We want the pressure at which ZrHfCl6 (P312) has a mean nearest-neighbour distance of 2.4857 Å, within 0.0020 Å. The calculations for this are done with PBE+D3(BJ) in VASP. Only the settings 0, 1.5, 3, 4.5 and 6 GPa can be used for the runs, so we have to pick from this list.

At 0 GPa, the first calculation gives 2.5061 Å. So far the value is too high. Here some physics helps: pressure usually brings the atoms closer together. Following that, we try 1.5 GPa and get 2.4957 Å.

If we draw a straight line through the last two results, it hits the target at about 2.9 GPa. We run the nearest available setting, 3 GPa, and get 2.4865 Å. This falls within the tolerance, so the search is finished.